Screening crystals of space group R3m by maximum zone-centre phonon frequency without LO shift

Among 11 crystals of space group R3m, we look for one with a maximum zone-centre phonon frequency without LO shift of 673.95 cm⁻¹ within 20.00 cm⁻¹. MACE-MPA-0 calculations in MACE handle one candidate after the other. The following table lists the mean nearest-neighbour distance for each candidate, taken from earlier calculations.

```
candidate   mean nearest-neighbour distance (Å)
Ta2Co9Mo                                  2.494
GaCuSeO                                   2.158
Zn3Hg2Se4S                                2.491
KScPBr                                    2.868
AlGaPN                                    2.051
HfSi7C8                                   1.913
Cd4SnTeS4                                 2.797
Ga5P4N                                    2.256
ScGaO3                                    2.049
ZnHgSeS                                   2.448
Ti3Nb2C2N3                                2.162
```

For crystals of space group R3m, earlier results link a larger mean nearest-neighbour distance to a lower maximum zone-centre phonon frequency without LO shift in most cases, and the choice of the next candidate follows this trend. We start with ZnHgSeS, whose maximum zone-centre phonon frequency without LO shift comes out as 272.17 cm⁻¹. Too low, so we choose HfSi7C8, whose mean nearest-neighbour distance is smaller at 1.913 Å. Its result is 855.68 cm⁻¹. A linear estimate through the last two results gives a mean nearest-neighbour distance of about 2.080 Å for the target. AlGaPN, at 2.051 Å, comes closest among those left and yields 591.48 cm⁻¹. A linear estimate from the last two results places the target near a mean nearest-neighbour distance of 2.008 Å. The closest remaining candidate is ScGaO3, at 2.049 Å, which yields 660.05 cm⁻¹. This is the crystal the search looks for, so the search stops.